# Selecting one of the films with (001) faces by its electron affinity

Which of 11 films with (001) faces has an electron affinity of 3.7 eV, within 0.1 eV? The electron affinity is calculated for one candidate at a time with PBE in GPAW.

Earlier calculations give the mean nearest-neighbour distance for each candidate. They are listed below.

\begin{tabular}{lrrr}
\hline
candidate & crystal structure & film & mean nearest-neighbour distance (Å) \\
\hline
MgC2(001) & I4/mmm & 8.4 Å & 1.5735 \\
NaF(001) & rock salt & 11.7 Å & 2.3427 \\
GeO2(001) & P4\_2/mnm & 4.4 Å & 1.8119 \\
SiGeO4(001) & P2/c & 4.7 Å & 1.6604 \\
SrTe(001) & – & 13 Å, Sr at the surface & 3.3199 \\
GaAs(001) & Pa-3 & 3.5 Å & 2.4456 \\
KNaTe(001) & Pnma & 14.1 Å & 3.2063 \\
SrO(001) & rock salt & 15.6 Å & 2.5467 \\
SrPbS2(001) & – & 12 Å, Pb at the surface & 2.8647 \\
MgF2(001) & Pa-3 & 10.0 Å & 1.9831 \\
Mg2ZnO3(001) & – & 9 Å, Mg at the surface & 2.0491 \\
\hline
\end{tabular}

The candidates are films with (001) faces. In earlier results for such crystals, a larger mean nearest-neighbour distance mostly went with a smaller electron affinity. This rule guides the search. The search starts with KNaTe(001), whose electron affinity is 1.7 eV. This is below the target. A candidate with a smaller mean nearest-neighbour distance is needed, and GaAs(001) (2.4456 Å) is chosen. It gives 3.8 eV. This crystal matches the target. The search ends after two runs.